### Which of the crystals that contain aluminium has the wanted formation energy

Question: which of 10 crystals that contain aluminium has a formation energy of −0.403 eV/atom, within 0.030 eV/atom? The formation energy is calculated with PBEsol in VASP, one candidate at a time. From earlier calculations, the candidates have the following volumes per atom:

| candidate | volume per atom (Å³) |
|---|---|
| Hf3Ta2Al3 (P6_3/mcm) | 18.42 |
| TiAl4Co6Mo (I4/mmm) | 11.68 |
| Li3Al (I4/mmm) | 16.61 |
| AlRh2Ir (P4/mmm) | 13.58 |
| AlSn (P6_3/mmc) | 28.24 |
| AlGa3Sb4 (Cm) | 28.75 |
| AlGa5N6 (P3m1) | 11.21 |
| Hf2AlRu3 (P-3m1) | 15.36 |
| GaAlSb2 (P2/m) | 29.41 |
| GaAl3N4 (Pm-3m) | 8.58 |

Since earlier results for crystals that contain aluminium mostly pair a larger volume per atom with a higher formation energy, the search is guided by the volume per atom. The search starts with GaAl3N4, which gives −1.082 eV/atom. Too low, so next a crystal with a larger volume per atom: Hf3Ta2Al3, at 18.42 Å³. It gives −0.310 eV/atom. A linear estimate puts the target at a volume per atom of about 17.23 Å³. Li3Al, at 16.61 Å³, is the nearest remaining candidate and gives −0.072 eV/atom. Li3Al moved the result away from the target, against the rule of thumb. So volume per atom is not all that counts. The search continues. To lower the result, the next crystal has a smaller volume per atom: AlGa5N6, 11.21 Å³, giving −0.772 eV/atom. By a straight line through the last two points, the target lies near a volume per atom of 14.06 Å³. AlRh2Ir, with 13.58 Å³, comes closest and gives −0.417 eV/atom. The search is over: this is the crystal sought. Total: five runs.